## Searching films that contain silicon for a given ionisation energy

We want to find, among 13 films that contain silicon, a crystal with an ionisation energy of 9.5 eV, allowing 0.2 eV either way. The ionisation energy is calculated one candidate after another with HSE06@PBE in GPAW. The calculations were done on structures relaxed beforehand with a separate method, PBE.

The table below lists, for each candidate, the band gap obtained in earlier calculations.

```
candidate        crystal structure                   film  band gap (eV)
Ga2SiGeO7(010)                  Cm                  8.1 Å          3.542
SiC(110)               zinc blende        6.2 Å, H-capped          3.448
Si2CN4(100)                   Aea2                 13.8 Å          5.138
TaSi2BiO8(100)               I-4m2                  6.9 Å          4.234
SnSiO4(100)                P-42_1m                  4.5 Å          4.312
PtSiS(001)                   P2_13                 11.7 Å          1.145
ZnSiP2(110)                  I-42d                 13.4 Å          1.574
CdSiAs2(110)                 I-42d                  8.5 Å          1.451
SiO2(110)                   rutile                 12.0 Å          5.886
ZnSiN2(11-20)                 P3m1                 13.8 Å          2.303
Si5Ge(100)                    Imm2        7.8 Å, H-capped          1.900
SiGe5(010)                    Imm2        6.1 Å, H-capped          1.876
Mg3Si3S2O7(001)                  –  7 Å, S at the surface          2.874
```

Earlier results give a useful hint here. For films that contain silicon, a larger band gap mostly goes together with a higher ionisation energy, so we can use the band gap of each candidate to guide the choice.

Beginning with Si5Ge(100), we find 5.1 eV.

That falls short, so we pick a candidate with a larger band gap, namely Si2CN4(100) (5.138 eV), which yields 7.5 eV.

The value lies below the target, so the next candidate should have a larger band gap. We take SiO2(110), with 5.886 eV, and obtain 9.4 eV.

This crystal is therefore the one we were looking for.